We want to find the biaxial strain in the (001) plane at which OsSbSe (P2_1/c) has a band gap of 1.08 eV, give or take 0.01 eV. To get there we run PBEsol calculations in VASP 6.6.1. The list of possible settings is short: 0, +0.8, +1.6 and +2.4 %. Nothing outside that list can be run.

We begin at +2.4 %, which gives 0.95 eV.

Starting at the edge of the available settings gave a value below what we want. Nothing lies past that edge, so the search can only continue inward, with +1.6 %. That run gives 1.02 eV.

Putting a straight line through the last two results puts the target at roughly +0.91 %. The closest setting is +0.8 %, and there we get 1.08 eV.

Close enough, so no further runs are needed.